Aim: find the biaxial strain in the (0001) plane at which Ga3In4As5P2 (R3m) has a strain normal to the plane of -1.28 % (tolerance 0.10 %). Method: MACE-MPA-0, run in MACE. Calculations are limited to the settings -2.4, -1.2, +1.2 and +2.4 %.

Run 1, at -2.4 %, gives 1.48 %. As the value is too high and a crystal that is stretched in a plane usually gets thinner across it, the search moves to +1.2 %. This gives -0.69 %. The last two runs, joined by a straight line, meet the target at roughly +2.2 %. Using +2.4 %, the nearest available, gives -1.34 %. Inside the tolerance, so search finished. Total: three runs.